Setting the mean nearest-neighbour distance of InTe (rock salt) by adjustment of the pressure

To find the pressure that brings the mean nearest-neighbour distance of InTe (rock salt) to 3.0732 Å within 0.0020 Å, a series of r2SCAN calculations was run in VASP 6.6.1. Calculations are, however, available only at 0, 0.5, 1 and 2 GPa, so the answer must be drawn from these settings alone.

We begin at 0 GPa, which gives 3.1159 Å. Because pressure usually brings the atoms closer together, a value that is too high indicates which side of the range to explore. The next run, at 1 GPa, yields 3.0941 Å. Drawing a straight line through the two most recent results, one expects the target at roughly 1.96 GPa. At 2 GPa, the nearest available setting, the value is 3.0746 Å. The target of 3.0732 Å is thereby met to within the tolerance, and the search stops here.